Adjusting the pressure until PbSb2O6 (P-31m) has the required band gap

The question is which pressure gives PbSb2O6 (P-31m) a band gap of 2.111 eV, to within 0.005 eV. I answered it with BLYP calculations in Quantum ESPRESSO. Relaxation was done separately, with r2SCAN. Runs are only available at 0, 2.5, 5 and 7.5 GPa.

At 0 GPa the result is 2.147 eV. The value from the first run, at the edge of the available settings, is too high. That leaves one direction only, and 2.5 GPa gives 2.111 eV. That meets the target of 2.111 eV within the tolerance, so no further runs are needed.